At which strain along [0001] under uniaxial stress does the density of Ga5InAs6 (P3m1) come to 5.38 g/cm³, within 0.01 g/cm³? I used MACE-MPA-0+D3(BJ) calculations in MACE to find out. Only the settings -3, -2, -1 and 0 % are open to calculation here.

I started at 0 %, which gives 5.29 g/cm³. So far the value is too low. Since stretching a crystal usually lowers its density, I moved to -1 %, which gives 5.32 g/cm³. Taking the last two runs and joining them by a straight line gives about -3.0 % for the target. Running -3 %, the closest available, gives 5.38 g/cm³. I accepted this value, since it lies within the tolerance, and made no further runs.